Goal: find, among 10 crystals of four elements, a crystal whose minimum direct gap is 3.76 eV give or take 0.10 eV. Method: r2SCAN, code: VASP 6.6.1, one crystal per run. Below is the mean atomic mass of each candidate, known before the search starts.

| candidate | structure | mean atomic mass (u) |
|---|---|---|
| Rb2LiLuCl6 | R-3m | 56.55 |
| Al5GaAs5P | Cm | 50.85 |
| YScInN3 | I4mm | 48.45 |
| Mg3Al2SnO8 | Cm | 26.68 |
| Sc3Ga3WO12 | R3 | 37.89 |
| Mg3Zn2Se2S3 | Cm | 45.78 |
| Mg3HgSe2S2 | Pmm2 | 61.95 |
| Ga2In2GeO8 | C2/m | 43.82 |
| CdCu2SiTe4 | Ama2 | 97.25 |
| TaVBi2O8 | P2/c | 64.82 |

Earlier results tell us that for crystals of four elements, the minimum direct gap is mostly smaller when the mean atomic mass is higher. That guides the choice here. Our first calculation is for Mg3Zn2Se2S3: 2.96 eV. Below target, so we go to Sc3Ga3WO12, whose mean atomic mass is lower at 37.89 u. Result: 3.80 eV. The result lies within the tolerance, so this crystal is the one we wanted.